This search looks for the pressure that brings the change in volume per atom of LiHgB2C2 (P-3m1) to −5.87 % within 0.30 %, using GPAW with PBE+D3(BJ). Calculations are possible at 2, 4, 6 and 8 GPa, and at no other settings.

Running at 8 GPa first, we obtain −7.60 %. With the first run at the end of the range already too low, every remaining candidate lies on one side. The workflow picks 6 GPa and obtains −6.00 %. Since the value is within the tolerance, the workflow stops at this point.